Finding the biaxial strain in its plane at which CaCl2 (single layer) reaches a target mean nearest-neighbour distance

To locate the biaxial strain in its plane at which CaCl2 (single layer) attains a mean nearest-neighbour distance of 2.7687 Å within 0.0020 Å, we performed MACE-MPA-0 calculations in MACE 0.3.16 at several settings. Runs are available at -1.2, 0, +1.2 and +2.4 % and at no other setting.

At 0 %, the starting point of the search, the result is 2.7813 Å. As the current result is too high and stretching a crystal usually moves its atoms apart, the search continues on the side this indicates, with -1.2 %. That run gives 2.7691 Å. The target of 2.7687 Å is thus met within the tolerance, which concludes the search.